The question here is at which biaxial strain in the (0001) plane the density of SiSn3O8 (R-3) reaches 7.03 g/cm³, within 0.01 g/cm³. We answer it with PBEsol calculations in GPAW. For this question the available settings are 0, +0.8, +1.6 and +2.4 %. Intermediate values cannot be run.

At +0.8 %, the first calculation gives 6.95 g/cm³. The result so far is too low, and stretching a crystal usually lowers its density. On that basis the search continues with 0 %, which returns 7.03 g/cm³. This is within the tolerance, so the search ends here.